**Matching a target electron affinity within films that contain silicon**

Which of 11 films that contain silicon has an electron affinity of 3.121 eV within 0.200 eV? The electron affinity is calculated with r2SCAN in the unnamed plane-wave code, one candidate at a time. The band gap of each candidate, known from earlier calculations, is listed below.

```
candidate,crystal structure,film,band gap (eV)
SiSn(010),Cm,"8.4 Å, H-capped",1.20
K2SiF6(110),Fm-3m,11.4 Å,7.95
SiS2(110),I-42d,7.8 Å,2.73
SiC(10-10),P6_3mc,"8.0 Å, H-capped",3.14
Mg2Si(311),antifluorite,11.4 Å,0.19
Si3SnCl(100),–,"13 Å, H-capped, Cl at the surface",0.99
Ag2SiTe3(010),Cmc2_1,11.4 Å,0.97
SiGe(11-20),wurtzite,"9.9 Å, H-capped",1.59
SiC2(11-20),P3m1,8.8 Å,0.15
Cs2SiF6(110),Fm-3m,12.5 Å,7.45
MgSiO3(001),C2/m,5.6 Å,3.60
```

The choice uses the trend found earlier for films that contain silicon: a larger band gap mostly comes with a smaller electron affinity.

We start with Si3SnCl(100), whose electron affinity comes out as 5.032 eV.

A larger band gap should lower the result, so MgSiO3(001) (3.60 eV) is calculated next, giving 3.060 eV.

This crystal matches the target of 3.121 eV within tolerance and is the one sought, found after two runs.